The aim is to find which of 10 crystals that contain caesium has an effective hole mass of 1.999 mₑ, within 0.100 mₑ. The effective hole mass is calculated for one candidate at a time with rSCAN in GPAW. Geometries come from a prior relaxation with r2SCAN. Earlier calculations provide the band gap of all candidates. They are collected in the table below.

```
candidate                   band gap (eV)
CsPbI3 (cubic perovskite)           1.647
CsPbI2Cl (P4/mmm)                   1.704
CsPbICl2 (P4/mmm)                   1.809
CsKGe2I6 (R3m)                      1.180
CsGeI3 (R3m)                        1.129
CsPbCl3 (cubic perovskite)          2.375
Cs3AuSe (P6_3/mmc)                  2.027
CsF (rock salt)                     6.079
Cs3AuTe (P6_3/mmc)                  2.243
Cs3AuS (P6_3/mmc)                   2.002
```

Among crystals that contain caesium, a larger band gap has mostly gone with a larger effective hole mass in earlier results. The choice of candidates follows this trend.

CsPbI2Cl is calculated first and gives 0.164 mₑ. Below target. Next is CsPbCl3, chosen for its larger band gap (2.375 eV), with the result 0.208 mₑ. The value falls short of the target, so the search moves to a larger band gap. CsF, at 6.079 eV, gives 1.954 mₑ. This is within the tolerance. The search ends after three runs with this crystal.